For W4Si7Ge (Amm2), the pressure is sought at which the volume per atom equals 13.185 Å³ to within 0.020 Å³. The runs were made in the unnamed plane-wave code with r2SCAN. Only the settings 0, 2, 4 and 8 GPa are available for the runs.

A first run was made at 4 GPa, giving 13.388 Å³. It is known that pressure lowers the volume per atom. As the current value is too high, 8 GPa is chosen for the next run, and a value of 13.178 Å³ is obtained. The value is accepted, since it falls within the tolerance of the target. The search ends after two runs. From interpolation between the runs, exactly 13.185 Å³ is estimated to occur at about 7.87 GPa.